### TiO2 (I4_1/amd): volume per atom controlled by biaxial strain in the (110) plane

We look for the biaxial strain in the (110) plane that brings the volume per atom of TiO2 (I4_1/amd) to 11.299 Å³, within 0.020 Å³, using r2SCAN+rVV10 calculations in VASP. Runs are possible only at the following settings: -3, -2, -1 and 0 %.

The first run, at -2 %, gives 11.179 Å³. -1 % is chosen next, because the value is too low and stretching a crystal usually gives it more volume. It gives 11.288 Å³. That is within the tolerance. The search stops here, after two runs.